A crystal with a maximum zone-centre phonon frequency without LO shift of 649.2 cm⁻¹, within 20.0 cm⁻¹, was sought among 14 crystals that contain tantalum. The maximum zone-centre phonon frequency without LO shift was calculated for one candidate after another with PET-OMat-S in UPET 0.3.1. The mean atomic mass is already known for every candidate and is listed below:

| candidate | structure | mean atomic mass (u) |
|---|---|---|
| LaTaPb2O6 | Pmm2 | 83 |
| Ta3Al | Pm-3n | 142 |
| TaAl6Cu2Mo2 | Cm | 60 |
| TaSbS2 | P-6m2 | 92 |
| TaVMoO8 | Cm | 41 |
| Ta2VC3 | P-6 | 75 |
| Ta2Nb2WB5 | R-3m | 79 |
| Ti3Ta3Si2C4 | P3m1 | 66 |
| TaNb2CN2 | Imm2 | 68 |
| Ta2SN | Amm2 | 102 |
| Hf2TiTaO8 | Pmmm | 59 |
| Ti2TaIrO8 | Pmmm | 50 |
| Ta2NbN3 | P6_3/mmc | 83 |
| HfTiTa2O8 | Cmm2 | 60 |

For crystals that contain tantalum, a higher mean atomic mass has been found in earlier results to go mostly with a lower maximum zone-centre phonon frequency without LO shift. The choice was guided by this.

The search was started with HfTiTa2O8, which gave 697.0 cm⁻¹. The result exceeded the target, and Ti3Ta3Si2C4, whose mean atomic mass was 66 u, was chosen for its higher mean atomic mass. It gave 653.8 cm⁻¹. The target of 649.2 cm⁻¹ is met within the tolerance, so this crystal is the one that was sought.